Candidates for a given band gap among crystals of space group Cm

It is to be found which of 11 crystals of space group Cm reaches a band gap of 0.41 eV to within 0.06 eV. For this, LDA calculations in FLEUR are run on one candidate at a time. All calculations were performed on structures previously relaxed with PBEsol.

The following table gives the mean atomic mass, already known, for each candidate.

| candidate | mean atomic mass (u) |
|---|---|
| Co2NiRu | 69.41 |
| CdHg3Te4 | 153.07 |
| Sc3Al2InN6 | 32.31 |
| Zn3SnO4 | 47.36 |
| LiCu2Ag2Cl5 | 52.70 |
| ScAlGaIn3N6 | 47.51 |
| Y2Sc2InN5 | 45.26 |
| YAl4GaN6 | 29.22 |
| ScGaInN3 | 45.25 |
| MnFe2Ni2Pd | 65.07 |
| NbAsP | 66.27 |

Earlier results for crystals of space group Cm show that those with a higher mean atomic mass mostly have a smaller band gap. This trend is used to guide the choice of candidates.

A first calculation was made for MnFe2Ni2Pd, giving 0.00 eV. To bring the result up, a candidate with a lower mean atomic mass is needed. The next calculation is for ScAlGaIn3N6, with a mean atomic mass of 47.51 u, and gives 1.01 eV. A linear estimate from the last two results places the target near a mean atomic mass of 57.94 u. The closest remaining candidate is LiCu2Ag2Cl5, at 52.70 u, for which 0.80 eV was obtained. At this stage the search is considered complete, with no crystal found. The results so far, read together with the search rule, point to a mean atomic mass between 52.70 u and 65.07 u. No untried candidate is located in that range. Of all the results, the one for LiCu2Ag2Cl5 came closest, at 0.80 eV. The total effort amounted to three runs.